# On the dependence of the mean nearest-neighbour distance of Na4MgAu (I422) on biaxial strain in the (110) plane

At which biaxial strain in the (110) plane does the mean nearest-neighbour distance of Na4MgAu (I422) reach 3.162 Å, within 0.004 Å? Calculations with PBE in CP2K are used to answer this. Calculations are available at -1.5, 0, +1.5 and +3 % and at no other settings.

The search opens with a run at 0 %, which gives 3.116 Å. With the current result too low, the next step follows from the fact that stretching a crystal usually moves its atoms apart. That step is +1.5 %, and its value is 3.138 Å. A linear estimate from the last two results puts the target near +3.1 %. The closest setting that can be used is +3 %, where the result is 3.162 Å. This lies within the tolerance of the target, and the search ends after three runs.